# Mean nearest-neighbour distance of InAg7AuSn (Pm) as a function of strain along [001] under uniaxial stress

Search log for InAg7AuSn (Pm): which strain along [001] under uniaxial stress gives a mean nearest-neighbour distance of 2.853 Å, with a tolerance of 0.001 Å? Each point is a PBEsol calculation in VASP. Available settings for the runs: -0.8, 0, +0.8 and +1.6 %, and no others.

The search starts at −0.8 %, which gives 2.844 Å.

Because stretching a crystal usually moves its atoms apart, a value that is too low means stepping toward 0 %. Result: 2.853 Å. That is within tolerance, so the search stops here.